The question is at which pressure the volume per atom of AlP (wurtzite) reaches 20.239 Å³, within 0.090 Å³. I answered it with rSCAN calculations in VASP. Settings other than 0, 2, 4 and 8 GPa cannot be run.

Run one, at 0 GPa: 20.440 Å³. The value so far is too high. Since pressure lowers the volume per atom, the next run was 4 GPa, which gave 19.629 Å³. The target lies between the results at 0 GPa and 4 GPa, so the next run is at 2 GPa, between them. It gives 20.014 Å³. The search ends without a setting inside the tolerance. 0 GPa and 2 GPa are neighbours, and 20.239 Å³ falls between their results, yet both miss it. 0 GPa comes closest with 20.440 Å³. Interpolating linearly between the two gives about 0.9 GPa for 20.239 Å³.

All runs described above are listed below in the order they were made.

\begin{tabular}{lr}
\hline
pressure (GPa) & volume per atom (Å³) \\
\hline
0 & 20.440 \\
4 & 19.629 \\
2 & 20.014 \\
\hline
\end{tabular}